Which strain along [0001] under uniaxial stress gives CdS (wurtzite) a band gap of 1.510 eV, within 0.005 eV? We find out by calculation with SCAN in GPAW. Runs are available only at -2, -1, 0, +1 and +2 %.

The first run, at 0 %, gives 1.544 eV. Too high so far. We cannot yet tell which way to move. The second run, at -1 %, yields 1.576 eV.

The last two runs define a straight line. That line hits the target at roughly +1.1 %. The run at +1 %, the nearest setting, gives 1.508 eV. That result is close enough to the target of 1.510 eV. The search stops here.